Here is our question. At which biaxial strain in the (10-10) plane does the minimum direct gap of AlGaO3 (R-3) reach 4.015 eV, within 0.030 eV? We answer it with PBE calculations in Quantum ESPRESSO. Keep in mind that only a few settings are available. They are -2.4, -1.2, 0, +1.2 and +2.4 %.

We begin at 0 %. The first run gives 3.911 eV. The target is higher than this. With only one run, the direction is unknown. So we also calculate at −2.4 %, which yields 4.091 eV. A linear estimate from the last two runs points to about −1.4 %. We cannot use that exact value. The closest setting is −1.2 %, and it gives 4.011 eV. This is within the tolerance. So the search stops here.